How the strain normal to the plane of SnO2 (Pbcn) responds to biaxial strain in the (010) plane

We seek the biaxial strain in the (010) plane for which the strain normal to the plane of SnO2 (Pbcn) equals 0.725 % within 0.200 %. The calculations are done with rigid-ion Morse using LAMMPS. The set of possible settings was limited to -2, -1, +1 and +2 %.

At +1 %, the calculation yields -0.796 %.

The result so far is too low. It is known that a crystal that is stretched in a plane usually gets thinner across it. The next run therefore uses -1 %. It gives 0.842 %. The result falls within the tolerance. In total, the search took two runs.